Finding the biaxial strain in its plane that sets the band gap of WMoS4 (single layer)

Here the biaxial strain in its plane is varied until the band gap of WMoS4 (single layer) lies within 0.1 eV of 1.9 eV. Every run uses GLLB-SC and the program GPAW. Before these calculations were made, each structure was relaxed using PBEsol. We are restricted to the settings -1.5, 0, +1.5 and +3 %, since runs are possible at these and at no others.

We begin at +1.5 % and obtain 2.2 eV.

This is too high, and a single run cannot tell us which way to go, so a second run is made at +3 %. It gives 1.7 eV. No available setting meets the tolerance. The target, 1.9 eV, falls between the results at the neighbouring settings +1.5 % and +3 %, and the nearer of them is +3 %, giving 1.7 eV. Interpolating linearly between the two, we would reach the target at roughly +2.4 %.